### Finding a crystal with a given maximum atomic spin moment among crystals that contain palladium

Which of 9 crystals that contain palladium has a maximum atomic spin moment of 2.015 μB, within 0.100 μB? We calculated the maximum atomic spin moment with PBEsol in Quantum ESPRESSO, one candidate at a time. The crystal structures had been relaxed beforehand with PBE.

The candidates and their density of states near the Fermi level, taken from earlier calculations, are given below.

| candidate | structure | DOS within 0.2 eV of the Fermi level (states/eV per atom) |
|---|---|---|
| MnFePd6 | P4/mmm | 0.7 |
| FeNiPdPt | Cmmm | 1.0 |
| Co2PdPt | Cmmm | 1.2 |
| MnFe3Pd2Pt2 | P4mm | 0.7 |
| Ni2PdPt | R3m | 1.6 |
| FeCoPd2 | Cmmm | 0.9 |
| Ni3Pd2 | I4/mmm | 1.6 |
| CoPdPt | I4mm | 1.0 |
| MnFe3Ni2Pd2 | P4mm | 0.8 |

We guided the choice by a trend seen in earlier results for crystals that contain palladium. Those with a higher density of states near the Fermi level mostly show a smaller maximum atomic spin moment.

MnFe3Pd2Pt2 was calculated first. It gives 3.707 μB. To lower the result, we chose Co2PdPt, whose density of states near the Fermi level is higher (1.2 states/eV per atom). This gives 2.002 μB. The result lies within the tolerance. This crystal is the one sought for a target of 2.015 μB, found after two runs.